**Finding the strain along [0001] under uniaxial stress at which CoCO3 (R-3c) reaches a target band gap**

Problem: for CoCO3 (R-3c), which strain along [0001] under uniaxial stress brings the band gap to 3.069 eV within 0.003 eV? Each trial is a PBE+U calculation in VASP. Before these calculations, the crystal structures were relaxed with PBE. Only the settings -1.5, 0, +1.5 and +3 % can be used for runs.

At +3 %, the first run gives 3.077 eV. Result of the first run: too high, at the end of the range. Hence the search continues on the one remaining side, with 0 %, which gives 3.068 eV. This lies within the tolerance, so the search ends after two runs.